Finding a crystal with a chosen formation energy among crystals that contain hafnium

The aim is to find which of 10 crystals that contain hafnium has a formation energy of -3.1906 eV/atom, to within 0.1000 eV/atom. The formation energy is calculated with MACE-MPA-0 in MACE, one candidate at a time. Earlier calculations provide the volume per atom of every candidate, as listed in the following table.

```json
[
  {"candidate": "Sc2HfPbO6", "structure": "Pmn2_1", "volume per atom (Å³)": 12.748},
  {"candidate": "Hf5C2N3", "structure": "R-3m", "volume per atom (Å³)": 11.918},
  {"candidate": "Hf3CrN4", "structure": "C2/m", "volume per atom (Å³)": 11.015},
  {"candidate": "Zr3HfSi2C2", "structure": "Pm", "volume per atom (Å³)": 14.566},
  {"candidate": "ZrHfSi2O8", "structure": "Pmmm", "volume per atom (Å³)": 10.688},
  {"candidate": "BaSrHfNbO6", "structure": "P4_2/mmc", "volume per atom (Å³)": 14.288},
  {"candidate": "HfSn3Se8", "structure": "P1", "volume per atom (Å³)": 25.541},
  {"candidate": "KHf2BiO6", "structure": "Pmm2", "volume per atom (Å³)": 14.507},
  {"candidate": "Hf2CN", "structure": "C2/m", "volume per atom (Å³)": 12.134},
  {"candidate": "Hf4BiAsP2", "structure": "P-6m2", "volume per atom (Å³)": 20.085}
]
```

The choice is guided by earlier results for crystals that contain hafnium: within that group, those with a larger volume per atom mostly show a higher formation energy.

1. For HfSn3Se8, the first candidate, the formation energy comes out at -0.4424 eV/atom.
2. The value is too high. A crystal with a smaller volume per atom is taken next, BaSrHfNbO6 (14.288 Å³), and gives -3.1900 eV/atom.

This crystal matches the target within the tolerance and is the one sought.